**Finding a crystal with a given defect formation energy among zinc vacancies**

Which of 16 zinc vacancies has a defect formation energy of 2.9 eV, within 0.2 eV? We calculate the defect formation energy with PBEsol in VASP, one candidate at a time.

From earlier calculations we already know the outward shift of the neighbours of every candidate. Here they are:

```
candidate,crystal structure,defect,mean outward shift of neighbours (Å)
Zn4SiSnO8,I-4,"Zn vacancy, cell of 27 atoms",0.10
MgZnSeS,P3m1,"Zn vacancy, cell of 35 atoms",0.02
HfZn2,cubic Laves,"Zn vacancy, cell of 23 atoms",-0.07
ZnBeSe2,R3m,"Zn vacancy, cell of 27 atoms",-0.19
MgZn2O3,Pmm2,"Zn vacancy (site 1 of 3), cell of 23 atoms",0.22
Mg3Zn3Se5O,R3,"Zn vacancy (site 1 of 3), cell of 23 atoms",-0.15
Zn6TeSe3S2,P3m1,"Zn vacancy (site 5 of 6), cell of 35 atoms",-0.24
MgZnSiO4,I2_12_12_1,"Zn vacancy, cell of 27 atoms",0.17
Zn5SeS4,R3m,"Zn vacancy (site 5 of 5), cell of 29 atoms",-0.05
MgZn4SeS4,R3m,"Zn vacancy (site 1 of 4), cell of 29 atoms",-0.17
MgZn3O4,P3m1,"Zn vacancy (site 1 of 3), cell of 31 atoms",0.19
Ca2ZnN2,I4/mmm,"Zn vacancy, cell of 24 atoms",0.20
Zn3CdTe4,P3m1,"Zn vacancy (site 2 of 3), cell of 31 atoms",-0.15
ScZn12,I4/mmm,"Zn vacancy (14-fold site), cell of 25 atoms",-0.02
Zn4Si3GeN8,P1,"Zn vacancy (site 1 of 4), cell of 31 atoms",0.12
Mg4ZnO5,R-3m,"Zn vacancy, cell of 39 atoms",0.08
```

For zinc vacancies, a larger outward shift of the neighbours mostly goes with a higher defect formation energy, according to earlier results. This helps us decide which candidate to try.

Starting with the Zn vacancy in Mg4ZnO5, we get a defect formation energy of 5.5 eV. Since we are above the target, we move to a smaller outward shift of the neighbours and try the Zn vacancy in Mg3Zn3Se5O, with an outward shift of the neighbours of -0.15 Å. This gives 3.4 eV. From a linear estimate based on the last two runs, the target should lie at an outward shift of the neighbours near -0.20 Å. The closest candidate left is the Zn vacancy in ZnBeSe2, with -0.19 Å. Its result is 2.9 eV. That meets the target of 2.9 eV within the tolerance, so this is the crystal we wanted.